Which biaxial strain in the (001) plane gives Si8Ge7C (C2) the right mean nearest-neighbour distance

Here we're looking for the biaxial strain in the (001) plane that gives Si8Ge7C (C2) a mean nearest-neighbour distance of 2.2492 Å, within 0.0010 Å. The calculations are done with r2SCAN in VASP. The runs are limited to -0.75, 0, +0.75 and +1.5 %, with nothing in between.

Our first run is at 0 %, and it comes out at 2.2416 Å.
So far the result is too low. The physics helps here: stretching a crystal usually moves its atoms apart. Following that, we pick +1.5 %, which comes out at 2.2572 Å.
A linear estimate based on the last two runs says about +0.73 %. The nearest setting we have is +0.75 %, giving 2.2497 Å.
This result meets the target within the tolerance, and with three runs made, we're finished.